## Searching crystals that contain tantalum for a chosen density of states near the Fermi level

Task: pick out, from 12 crystals that contain tantalum, one with a density of states near the Fermi level of 0.499 states/eV per atom (within 0.040 states/eV per atom). The density of states near the Fermi level comes from PBEsol runs in Elk 10.4.9, one crystal per run. The calculations used structures already relaxed with a different method, r2SCAN.

The table below gives the known mean atomic mass of each candidate.

```
candidate  structure  mean atomic mass (u)
Ta2AlW      P4_2/mmc                 143.2
TaAlRu2       P4/mmm                 102.5
Ta5Ag3          C2/m                 153.5
TiTaRu2      Heusler                 107.7
TaAl2Cu       P4/mmm                  74.6
TaNb3C4        Pm-3m                  63.5
TaNb3C2N2       Pmm2                  64.0
TaAlRu2      Heusler                 102.5
Ta3AlC         Pm-3m                 116.4
Ta2ReMoP4       Pmm2                  96.0
TaVN2           Amm2                  65.0
TaMo7         P4/mmm                 106.6
```

For crystals that contain tantalum, earlier results link mean atomic mass and density of states near the Fermi level. Where the mean atomic mass is higher, the density of states near the Fermi level is mostly higher too. That steers the search.

1. Start with TaVN2. The calculated density of states near the Fermi level is 0.110 states/eV per atom.
2. This is below the target. Next comes TaAlRu2 (P4/mmm), whose mean atomic mass is higher: 102.5 u. It gives 0.229 states/eV per atom.
3. Too low. The next candidate should have a higher mean atomic mass. We take Ta3AlC (116.4 u), which gives 1.329 states/eV per atom.
4. The last two results, joined by a straight line, point to a mean atomic mass of roughly 105.9 u. Next: TaMo7 (106.6 u), result 0.531 states/eV per atom.

That is the crystal we wanted. It took four runs.